## Mg2SiO4 (Pnma): setting the lattice parameter b by changing the pressure

The target is a lattice parameter b of 5.912 Å for Mg2SiO4 (Pnma), with a tolerance of 0.004 Å. The pressure is varied, and each setting is calculated with PBEsol in VASP. Only the values 0, 1.5, 3, 4.5 and 6 GPa can be sampled in the calculations.

We start at 0 GPa. The result is 5.980 Å. The last value was too high. It is known that pressure usually shortens the lattice parameters. This points to 3 GPa as the next setting. The run gave 5.933 Å. A straight line through the last two runs reaches the target at about 4.3 GPa. The nearest available setting is 4.5 GPa, which gives 5.912 Å. This meets the target of 5.912 Å within the tolerance. The search ends.